**Finding the thickness of a film with (110) faces at which TaW (CsCl type) reaches a target density of states near the Fermi level**

The aim is the thickness of a film with (110) faces at which TaW (CsCl type) has a density of states near the Fermi level of 0.836 states/eV per atom, to within 0.020 states/eV per atom. Calculations use LDA in GPAW. The structures used here had earlier been relaxed with PBE. Runs are restricted to 4.6, 6.9, 9.2 and 11.5 Å, and the search is confined to these settings.

Starting at 6.9 Å, the result is 0.938 states/eV per atom. That is too high, and one run does not show which way to go, so a second run follows at 4.6 Å. It gives 1.324 states/eV per atom.

The step took the result further from the target, so the search turns to 11.5 Å. It gives 0.802 states/eV per atom. Since the target falls between the results at 6.9 Å and 11.5 Å, the next run is at 9.2 Å, between them. It gives 0.844 states/eV per atom. This is within the tolerance. The search is complete after four runs.